This search looks for a crystal among 14 crystals that contain platinum whose volume per atom comes to 12.32 Å³, to within 0.20 Å³. Each is calculated in turn with PBEsol in GPAW 26.7.0. Mean atomic mass, already available, per candidate:

```
candidate            mean atomic mass (u)
LiMgPtSn (F-43m)                       86
MnAgPtSn (F-43m)                      119
ScTaGa2Pt2 (Pmc2_1)                   126
Fe3Co4Pt (Cmmm)                        75
PtBiSe (P2_13)                        161
NiPtW (Imm2)                          146
Cu9Pt2Rh (P4/mmm)                      89
Sc2GaPt8Sb (R3m)                      154
Pt2Ge (Pnma)                          154
NiPt (R-3m)                           127
PtIr3 (Imm2)                          193
Fe4Co3Pt (P4/mmm)                      74
MnCo6Pt (Fm-3m)                        75
CoPtSeO (R3m)                          87
```

For crystals that contain platinum, a higher mean atomic mass has mostly gone with a larger volume per atom in earlier results. That trend steers the selection.

The first crystal calculated is MnCo6Pt, with a volume per atom of 11.31 Å³. Result too low. Next candidate Cu9Pt2Rh, mean atomic mass 89 u, higher than before. Result 12.30 Å³. This crystal meets the target within tolerance. The search stops here.